# Setting the density of Si4Sn (Cm) by adjusting the biaxial strain in the (010) plane

We look for the biaxial strain in the (010) plane that brings the density of Si4Sn (Cm) to 3.37 g/cm³, allowing a deviation of 0.01 g/cm³. Each run uses WC in SIESTA. Only the settings -1, -0.5, 0, +0.5 and +1 % are available for the runs, so the answer has to be one of these.

The search begins with a run at −1 %, which gives 3.41 g/cm³. The value so far is too high. Since stretching a crystal usually lowers its density, the next setting to try is −0.5 %, which gives 3.39 g/cm³. A straight line through the last two runs reaches the target at about 0.00 %. The nearest available setting is 0 %, which gives 3.36 g/cm³. Since this value lies within the tolerance, no further run is needed.

Here are all the runs in the sequence in which they were done.

| strain (%) | density (g/cm³) |
|---|---|
| −1 | 3.41 |
| −0.5 | 3.39 |
| 0 | 3.36 |